### Looking through crystals that contain magnesium for a given band gap

Which of these 13 crystals that contain magnesium has a band gap of 1.813 eV, within 0.100 eV? The band gap is calculated for one candidate at a time with PBE+D3 in Quantum ESPRESSO 7.5. The geometries used here had been relaxed with PBE first.

The table below gives the mean atomic mass of each candidate, which is known beforehand.

```
candidate,structure,mean atomic mass (u)
MgZnO2,R3m,30.42
Mg3ZnO4,R-3m,25.29
Mg2Zn3CdO6,Cm,37.76
MgZnSe2,R3m,61.91
Mg4SiGe,R-3m,32.99
Mg3ZnO4,Pm-3m,25.29
MgCd,P3m1,68.36
MgHg2N2,P-3m1,90.70
Mg2Ge,antifluorite,40.41
MgCu2N2,P-3m1,35.88
MgSiP2,Pna2_1,28.58
MgZnO2,P4/mmm,30.42
MgSiN2,Pna2_1,20.10
```

We can use a trend seen before in crystals that contain magnesium: a higher mean atomic mass mostly comes with a smaller band gap. It points to the next candidate. The first candidate is MgZnO2 (R3m). Its band gap comes out at 1.693 eV. The result is too low. We move to MgSiP2, whose mean atomic mass is lower at 28.58 u, and get 1.845 eV. That fits the target of 1.813 eV. The crystal is found after two runs.